# Required pressure for a target band gap in Li5Cl2F3 (R-3m)

For Li5Cl2F3 (R-3m), which pressure gives a band gap of 4.68 eV within 0.01 eV? Calculations with PBEsol in VASP 6.6.1 answer this. The calculations cover 0, 1.5, 3 and 6 GPa. No other settings are available.

We begin at 1.5 GPa and get 4.64 eV. The result falls short. A second setting is needed to see the slope. At 6 GPa we get 4.76 eV. By a straight line through the last two results, the target lies at about 3.0 GPa. Closest setting: 3 GPa. It gives 4.68 eV. This falls within the tolerance, and the search is done.